**Dependence of the strain normal to the plane of GaInSb2 (R3m) on biaxial strain in the (0001) plane**

Calculations with PBEsol in VASP were used to find the biaxial strain in the (0001) plane at which GaInSb2 (R3m) has a strain normal to the plane of 0.79 %, within 0.09 %. Runs can be performed at -1.5, -0.75, +0.75 and +1.5 %, and at no other setting.

The initial run at +0.75 % resulted in -0.42 %.

So far the result is too low. It is known that a crystal that is stretched in a plane usually gets thinner across it. The search therefore moves to -1.5 %. There the value is 0.84 %.

This lies within the tolerance of the target value. No further runs are needed.

From interpolation between the runs, exactly 0.79 % corresponds to about -1.411 %.